# Screening crystals that contain titanium for a required formation energy

We look among 14 crystals that contain titanium for one with a formation energy of -1.284 eV/atom, to within 0.100 eV/atom. Each candidate is calculated separately with r2SCAN in VASP.

For each candidate we already have the mean nearest-neighbour distance from previous calculations, as listed here:

```
candidate	structure	mean nearest-neighbour distance (Å)
TiW	R3	2.59
HfTiSn2O6	Amm2	1.97
TiNbN2	R-3m	2.14
BaSrTiNbO6	F-43m	2.17
ZrHf2TiO8	P-42m	1.99
TiNi2O4	spinel	1.91
TiAlCu2	P4/mmm	2.57
TiNbAl5W	P4/mmm	2.77
Ti8CN7	Cmmm	2.12
Ti4PdPt3Sn4	P-43m	2.66
Y3TiO6	P-62m	2.06
Ti2InN	P6_3/mmc	2.32
HfTiC2	P4/mmm	2.25
Ti4TaW3C4	Cm	2.10
```

Among crystals that contain titanium, a larger mean nearest-neighbour distance has mostly gone with a higher formation energy in earlier results, and this guides which candidate to try next. Starting with Ti4PdPt3Sn4, we obtain -0.869 eV/atom. To bring the value down toward the target, we try a smaller mean nearest-neighbour distance. TiW, at 2.59 Å, gives 0.066 eV/atom. The rule of thumb failed for TiW, whose result moved away from the target. Mean nearest-neighbour distance is only part of the picture, and the search goes on. Since the value is too high, the next choice is Ti2InN, whose mean nearest-neighbour distance of 2.32 Å is smaller. It yields -1.227 eV/atom. That result is within the tolerance, so this crystal is the one sought.